**Search among indium-doped crystals for a given maximum gap near the Fermi level**

Which of 10 indium-doped crystals has a maximum gap near the Fermi level of 2.397 eV, within 0.080 eV? Candidates are calculated one at a time with HSE06 in the unnamed plane-wave code. The following distances to the site's neighbours come from earlier calculations on the candidates.

```
candidate    crystal structure                      defect  mean distance to neighbours (Å)
ZnCu2GeS4               Pmn2_1  In-doped, cell of 32 atoms                             2.45
BaSi2                   P4_332  In-doped, cell of 24 atoms                             2.64
Ta2O5                     C2/c  In-doped, cell of 28 atoms                             2.12
CuAgHgGeTe4                I-4  In-doped, cell of 32 atoms                             2.78
Sr2SnO4                   Cmce  In-doped, cell of 28 atoms                             2.11
Zn2Sn2Sb3As                 C2  In-doped, cell of 32 atoms                             2.77
ZnCu2SiS4               Pmn2_1  In-doped, cell of 32 atoms                             2.64
ZnCuAgSnTe4                I-4  In-doped, cell of 32 atoms                             2.80
Mg3BN3                P6_3/mmc  In-doped, cell of 56 atoms                             1.91
ZnAg2SiS4                   Pc  In-doped, cell of 32 atoms                             2.64
```

Earlier results for indium-doped crystals indicate that those with a larger distance to the site's neighbours mostly have a smaller maximum gap near the Fermi level, and the search uses this.

First, In-doped Zn2Sn2Sb3As is calculated. Its maximum gap near the Fermi level is 0.347 eV.

To raise the result, In-doped Ta2O5 is tried, with a smaller distance to the site's neighbours of 2.12 Å. It gives 2.005 eV.

Linear estimate: distance to the site's neighbours of about 1.97 Å. Nearest remaining candidate: In-doped Mg3BN3 (1.91 Å), giving 2.371 eV.

The crystal therefore meets the target 2.397 eV, which completes the search.